The task is to find the pressure at which LiF (rock salt) has a maximum zone-centre phonon frequency without LO shift of 411.9 cm⁻¹, to within 8.0 cm⁻¹, using calculations with PBEsol in VASP. The calculations in this exercise can only be run at the following settings: 0, 5, 10, 15 and 20 GPa.

As a starting point we take 15 GPa, and the result is 443.6 cm⁻¹. This is too high, and from a single run we cannot tell which way to go, so we make a second run at 20 GPa. It gives 476.3 cm⁻¹. The linear estimate based on the last two runs is about 10.2 GPa. Since 10 GPa is the nearest setting we have, we run there and find 406.5 cm⁻¹. That is close enough to the target of 411.9 cm⁻¹, and the search stops after three runs.